Calculations with PET-OMat-S, run in UPET, are used to find the share of Si replaced by Sn that brings the lattice parameter b of Si5GeN8 (Pm) to 2.94 Å, allowing 0.02 Å either way. The calculations can only be run at a fixed set of settings, however: 0, 20, 60, 80 and 100 %.

Starting at 80 %, we obtain 3.30 Å.

That is too high, and a single run does not show which way to go, so a second is made at 60 %. It gives 3.20 Å.

A linear estimate from the last two runs points to roughly 8 %, so the next run is at 0 %, the nearest available, giving 2.95 Å.

The result is within the tolerance, so the search finishes after three runs.